**Target mean nearest-neighbour distance among crystals that contain hafnium**

This page records a search among 12 crystals that contain hafnium for a mean nearest-neighbour distance of 2.1555 Å, within 0.0400 Å. Each candidate is calculated in turn with mBEEF in VASP 6.6.1. The mean atomic mass is already known for each candidate and is listed below.

| candidate | structure | mean atomic mass (u) |
|---|---|---|
| HfSiO4 | I4_1/amd | 45 |
| HfNb5B4 | P4/m | 69 |
| Hf6Ta | I4/mmm | 179 |
| Hf5Si3 | P6_3/mcm | 122 |
| HfTiSi | P-62m | 85 |
| HfSiO4 | F-43m | 45 |
| HfTaO4 | P-42_1m | 71 |
| HfWO4 | I4_1md | 71 |
| Hf3TaN4 | P4/mmm | 97 |
| ZrHfTiN3 | P3m1 | 60 |
| HfGeO4 | I4_1/amd | 53 |
| Hf3TiN4 | P4/mmm | 80 |

For crystals that contain hafnium, earlier results indicate that the mean nearest-neighbour distance is mostly larger when the mean atomic mass is higher. This trend was applied when selecting candidates. The first candidate is HfSiO4 (I4_1/amd), for which 1.6993 Å is obtained. The value lies below the target, and a candidate with a higher mean atomic mass is taken: HfTiSi (85 u), which gives 2.6302 Å. The linear estimate from the last two results is a mean atomic mass of about 65 u. The remaining candidate nearest to that is HfNb5B4, at 69 u, and it gave 2.2060 Å. The value lies above the target, and a candidate with a lower mean atomic mass is taken: ZrHfTiN3 (60 u), which gives 2.1946 Å. This crystal matches the target of 2.1555 Å within the tolerance and is taken as the result of the search.